# Finding the strain along [100] under uniaxial stress that gives W3MoTe4Se4 (Pm) a target transverse strain

We look for the strain along [100] under uniaxial stress at which W3MoTe4Se4 (Pm) has a transverse strain of 0.5 %, within 0.1 %, using rev-vdW-DF2 calculations in VASP 6.6.1. Calculations are available only at the following settings: -2.4, -1.2, +1.2 and +2.4 %.

The first run, at +2.4 %, gives −0.5 %. The value so far is too low. Since a crystal that is stretched in one direction usually shrinks across it, the next run moves to −1.2 %, which gives 0.2 %. A straight line through the last two runs reaches the target at about −2.7 %. The nearest available setting is −2.4 %, which gives 0.5 %. That falls within the tolerance, which ends the search. It took three runs in total.